Matching a target transverse strain in Sb2TeSe2 (R-3m) by varying the strain along [0001] under uniaxial stress

The transverse strain of Sb2TeSe2 (R-3m) is to be brought to 0.33 %, within 0.03 %. The required strain along [0001] under uniaxial stress is found by runs with HSE06+D3, done in VASP. No settings other than -2, -1, +1 and +2 % can be used for the runs.

The starting point is +1 %. There, -0.12 % is found.

The present value is too low. The side to search is set by a known relation: a crystal that is stretched in one direction usually shrinks across it. Accordingly -2 % is used. It yields 0.32 %.

The target of 0.33 % is therefore reached within the tolerance. The search stops here.